The minimum direct gap of CsAu (CsCl type) as a function of biaxial strain in the (110) plane

We look for the biaxial strain in the (110) plane at which the minimum direct gap of CsAu (CsCl type) reaches 2.701 eV, within 0.010 eV, using TASK in GPAW. Structural relaxation was done separately, with PBEsol. Only the settings -2.4, -1.2, 0, +1.2 and +2.4 % are available for runs.

The first run, at 0 %, gives 2.660 eV. Since the result falls short and a single run cannot show the direction, we probe +2.4 %. The result is 2.735 eV. Drawing a straight line through the last two points puts the target near +1.3 %. We run the closest available setting, +1.2 %, and get 2.699 eV. This lies within the tolerance of the target, so the search ends after three runs.